A hunt through crystals that contain lead for a given volume per atom

The search covers 11 crystals that contain lead. The goal is a volume per atom of 17.850 Å³, within 0.700 Å³. One by one, candidates get a rev-vdW-DF2 calculation in VASP 6.6.1.

The table below gives the mean atomic mass of each candidate, which is known in advance.

| candidate | structure | mean atomic mass (u) |
|---|---|---|
| GePbO2 | P4/nmm | 77.96 |
| SnPbTe3 | R3m | 141.74 |
| SnPbI2Br2 | R3m | 123.25 |
| SrPbAsI | R3m | 124.16 |
| MgPbSeS | Amm2 | 85.63 |
| ZnSnPb2O4 | I4mm | 82.81 |
| PbBi2Te2S2 | R3m | 134.93 |
| CdPbO2 | C2/m | 87.90 |
| InPbSe | R-3m | 133.66 |
| In2Pb3S6 | P3m1 | 94.87 |
| Ag2PbBiI | P3m1 | 151.76 |

Earlier results give a useful hint, at least for crystals that contain lead. The mean atomic masses and volumes per atom mostly move together. So a candidate with a higher mean atomic mass likely has a larger volume per atom.

For SnPbI2Br2, the first candidate, the volume per atom is 38.067 Å³.

To bring the value down, we need a lower mean atomic mass. GePbO2 has 77.96 u and gives 17.623 Å³.

The result is within the tolerance of the target value. This crystal is the answer.